**Search over biaxial strain in the (010) plane for a target volume per atom in Zr2Br5Cl3 (P1)**

This record follows a search for the biaxial strain in the (010) plane that brings the volume per atom of Zr2Br5Cl3 (P1) to 31.501 Å³, within 0.100 Å³. All runs used PET-OMat-S+D3(BJ) in UPET. Calculations are available only at the following settings: -2.4, -1.2, 0, +1.2 and +2.4 %.

Starting at 0 %, we obtain 30.897 Å³.
At this point the result is too low. It is known that stretching a crystal usually gives it more volume. The search therefore continues with +1.2 %, and the value becomes 31.501 Å³.
The result lies within the tolerance, and no further runs are needed.